**Adjusting the strain along [100] under uniaxial stress to set the minimum direct gap of BaCaZrHfO6 (Pm)**

This search aims to find the strain along [100] under uniaxial stress at which BaCaZrHfO6 (Pm) attains a minimum direct gap of 5.614 eV, to within 0.004 eV, using HSE06@PBE calculations in GPAW 26.7.0. The calculations start from structures that had already been relaxed with r2SCAN. Only the settings 0, +1, +2 and +3 % were available for the calculations, and any answer must be drawn from them.

We begin at 0 %, which yields 5.541 eV. With the first run at a limit of the range and its value too low, the search could move in one direction only. It turned next to +2 %, and the result was 5.616 eV.

The result falls within the tolerance, which ends the search after two runs. An interpolation between the runs places an exact value of 5.614 eV at roughly +1.95 %.